Finding the strain along [0001] under uniaxial stress that gives Sc2PbB2O7 (R32) a chosen volume per atom

I want to find the strain along [0001] under uniaxial stress at which Sc2PbB2O7 (R32) has a volume per atom of 17.18 Å³, within 0.01 Å³. For this I use PBE in Quantum ESPRESSO. For this question I work with the settings -2, -1, 0, +1 and +2 % only, because those are the ones at which a run can be done.

I begin at 0 %, which gives 17.13 Å³.
Since the value is too low and stretching a crystal usually gives it more volume, I shift to +1 %. The result there is 17.18 Å³.
That is within the tolerance, so I stop here.